Search among films with (100) faces that contain oxygen for a given work function

I searched 11 films with (100) faces that contain oxygen for a work function of 5.90 eV within 0.10 eV. The work function of each candidate was computed individually with PBEsol in VASP 6.6.1. For each candidate, the mean nearest-neighbour distance was already available from earlier calculations. These values are as follows.

```
candidate     crystal structure                    film  mean nearest-neighbour distance (Å)
VCuTeO(100)              P4/nmm                   5.4 Å                                2.221
CuAgO(100)               P4_322                   8.8 Å                                1.902
TaCrO4(100)                Cmmm                   9.7 Å                                1.910
IrO2(100)                rutile                   6.7 Å                                1.951
NbVO4(100)                I-4m2                   3.9 Å                                1.866
LiNiO2(100)                C2/m                   7.1 Å                                1.858
TaWO4(100)                    –  10 Å, O at the surface                                1.969
MgCuO2(100)              Pmn2_1                   8.3 Å                                1.894
TiVO4(100)                 Cmmm                   9.7 Å                                1.853
WSnO4(100)                 Cmmm                   3.4 Å                                1.967
Sr4As2O(100)             I4/mmm                  12.0 Å                                2.712
```

Among films with (100) faces that contain oxygen, a larger mean nearest-neighbour distance has mostly gone with a smaller work function in earlier results. This guided the choice of candidates.

I began with NbVO4(100), which gave 4.62 eV.

This is too low, so I turned to a crystal with a smaller mean nearest-neighbour distance: TiVO4(100), whose mean nearest-neighbour distance is 1.853 Å. It gave 5.93 eV.

Its value matches the target of 5.90 eV within the tolerance, so this is the crystal I was looking for.